Search among crystals of space group P2_13 for a target Young's modulus

This memo sets out a search among 9 crystals of space group P2_13 for a Young's modulus of 287 GPa within 8 GPa, calculating one candidate at a time with PBEsol in VASP 6.6.1.

The table below lists the volume per atom of every candidate, as obtained in earlier calculations.

```
candidate	volume per atom (Å³)
PtBiSe	22.3
GaPt	14.7
RuSi	12.9
ZrSO	15.3
CoSi	10.5
PdBiSe	22.1
ReSi	13.5
HfSO	14.9
NiBiSe	19.4
```

For crystals of space group P2_13, previous results indicate that the Young's modulus is mostly lower where the volume per atom is larger. The choice of the next candidate follows this trend. GaPt was calculated first and gives 166 GPa. The value falls short of the target. We therefore moved to CoSi, whose volume per atom is smaller at 10.5 Å³, and obtained 327 GPa. The straight line through the two latest results meets the target at a volume per atom of about 11.5 Å³. Among the remaining crystals RuSi, with 12.9 Å³, is closest, and its result is 285 GPa. This crystal meets the requirement, and no further candidates need checking.